Determination of the biaxial strain in the (0001) plane at which Ga3InO6 (R3) reaches a specified minimum direct gap

The question addressed here is what biaxial strain in the (0001) plane gives Ga3InO6 (R3) a minimum direct gap of 2.46 eV, within 0.01 eV. It is answered by a sequence of PBE calculations in GPAW 26.7.0. Relaxation of the crystal structures had been carried out beforehand with PBEsol. Calculations are available only at the following settings: -2.4, -1.6, -0.8 and 0 %.

At 0 %, the initial calculation yields 2.32 eV. At the extreme setting used first, the value was too low. This leaves only the settings on one side to be tried. The run at -0.8 % gives 2.39 eV. A straight line through the last two runs reaches the target at about -1.60 %. The nearest available setting is -1.6 %, which gives 2.46 eV. At -1.6 % the result, 2.46 eV, lies within the tolerance of the target, and the search ends after three runs.